**A target bulk modulus among crystals that contain nickel**

The target is a bulk modulus of 167.5 GPa, within 3.0 GPa. The candidates are 8 crystals that contain nickel. Each is calculated in turn with MACE-MPA-0 in MACE. From earlier calculations we have the following volumes per atom.

```
candidate     structure  volume per atom (Å³)
InNi2As          Pmn2_1                  15.5
Zn3Ni12Ge         Im-3m                  11.4
Al4Co3Ni4          P3m1                  12.1
Ni5Ru2Si2Ge2       P3m1                  12.9
ZnNiBi2           P-3m1                  22.4
CoNi3              Cmmm                  10.9
CrFeCoNi           Pmm2                  11.2
Cd2Co3Ni3C2        P4mm                  11.4
```

We limit the rule to crystals that contain nickel. For these, earlier results show that a larger volume per atom mostly means a lower bulk modulus. The next candidate is chosen accordingly. First candidate: InNi2As, with a bulk modulus of 103.5 GPa. The value is too low. We choose CoNi3, whose volume per atom is smaller, at 10.9 Å³. It returns 218.2 GPa. A linear estimate asks for a volume per atom of about 12.9 Å³. Of the remaining crystals, Ni5Ru2Si2Ge2 is nearest, with 12.9 Å³. This gives 167.7 GPa. The search ends with Ni5Ru2Si2Ge2. Its value, 167.7 GPa, meets the target. It took three runs.